The thickness of a film with (110) faces needed for a given density of states near the Fermi level of CdO (rock salt)

For CdO (rock salt), the task is to find the thickness of a film with (110) faces at which the density of states near the Fermi level comes to 0.268 states/eV per atom, give or take 0.007 states/eV per atom. The runs were done with r2SCAN in VASP 6.6.1. Since the calculations can only be done at 5, 6.6, 8.3 and 9.9 Å, the question really comes down to which of these settings gets closest.

A first run at 9.9 Å gives 0.128 states/eV per atom.

Starting at an extreme setting has a useful consequence here: the value was too low, so every remaining candidate lies on the same side. The next run used 6.6 Å and returned 0.149 states/eV per atom.

The value moved toward the target, though not far enough. Going further, to 5 Å, gives 0.271 states/eV per atom.

Since this is within the tolerance, the search is finished, with three runs in total.